Of 11 crystals of two elements, one is sought whose maximum zone-centre phonon frequency without LO shift is 341 cm⁻¹, within 10 cm⁻¹. Runs use LDA in VASP 6.6.1, one candidate after another.

The mean nearest-neighbour distance of every candidate is already known from earlier calculations. The values are these.

```
candidate,structure,mean nearest-neighbour distance (Å)
GaN,rock salt,2.093
AgMo3,Pm-3n,2.552
HgF2,fluorite,2.369
Co2Si,antifluorite,2.239
AlAs,zinc blende,2.444
Ag3Hg,Cu3Au type,2.887
RuSi2,fluorite,2.428
ZrC,zinc blende,2.173
Si7Ge,P-43m,2.351
RuSi,P2_13,2.371
CoMo,P4/mmm,2.581
```

In earlier results for crystals of two elements, the maximum zone-centre phonon frequency without LO shift was mostly lower where the mean nearest-neighbour distance was larger. This rule, limited to crystals of two elements, informs the selection. For ZrC, the first candidate, the maximum zone-centre phonon frequency without LO shift is 546 cm⁻¹. Above the target, so the search moves to a larger mean nearest-neighbour distance. AgMo3, with 2.552 Å, gives 240 cm⁻¹. A straight line through the two latest results meets the target at a mean nearest-neighbour distance of about 2.427 Å. RuSi2 (2.428 Å) is the nearest still untried, and it gives 268 cm⁻¹. The result falls short. Choosing a smaller mean nearest-neighbour distance leads to Si7Ge (2.351 Å), which gives 501 cm⁻¹. On a linear estimate the target needs a mean nearest-neighbour distance of about 2.404 Å. Among the remaining candidates, RuSi is closest at 2.371 Å. Its result is 451 cm⁻¹. The search stops here without a result. The target was 341 cm⁻¹. Going by the rule and the values gathered, the mean nearest-neighbour distance should lie between 2.371 Å and 2.428 Å, yet no candidate still to be tried falls within those bounds. RuSi2 came closest, at 268 cm⁻¹.